**Control of density in NiRuSi4 (R-3m) by pressure**

At what pressure does the density of NiRuSi4 (R-3m) reach 5.521 g/cm³, within 0.010 g/cm³? Calculations with MACE-MPA-0 in MACE are used to answer this. Calculations are available only at 0, 3, 6 and 9 GPa.

The search begins at 0 GPa, with a result of 5.239 g/cm³. The value so far is too low. Since pressure raises the density, the next setting is 6 GPa, which gives 5.432 g/cm³. Drawing a straight line through the last two results gives about 8.8 GPa for the target. We use 9 GPa, the nearest available setting, and obtain 5.517 g/cm³. With this result inside the tolerance, the search is complete after three runs.